Among 13 crystals that contain niobium, the task is to find one with a density of 5.9 g/cm³, within 0.2 g/cm³. The density is calculated with PBEsol in Quantum ESPRESSO, one candidate at a time. The table below lists the mean atomic mass of each candidate, which is already known.

| candidate | mean atomic mass (u) |
|---|---|
| ZrTa3Nb2N3 (Cm) | 96 |
| ZrTiNb2Si4 (Pm) | 55 |
| NbCoO4 (C2/m) | 36 |
| Ba3ZrNb2O9 (P4/mmm) | 56 |
| Ba2NbFeO6 (P4/mmm) | 52 |
| LiNbO3 (P6_3) | 30 |
| KNaNb2O6 (R3) | 34 |
| Nb2O5 (C2/m) | 38 |
| Ta2Nb3As5 (R-3m) | 102 |
| NbWCO (P3m1) | 76 |
| NbMoSi (P3m1) | 72 |
| NbRuMo2 (Heusler) | 96 |
| HfNb5C3N3 (Cm) | 60 |

For crystals that contain niobium, earlier results indicate that the density is mostly higher where the mean atomic mass is higher. The choice of candidates follows this trend.

We start with NbWCO, which gives 10.1 g/cm³.

The result is above the target. We therefore move to a crystal with a lower mean atomic mass, namely KNaNb2O6 (34 u), which gives 4.5 g/cm³.

A linear estimate puts the target at a mean atomic mass of about 44 u. Of the remaining crystals, Nb2O5 comes closest with 38 u, and its calculation gives 4.5 g/cm³.

That is too low. A candidate with a higher mean atomic mass is needed, so ZrTiNb2Si4 (55 u) comes next and gives 5.9 g/cm³.

This is the crystal the search was looking for.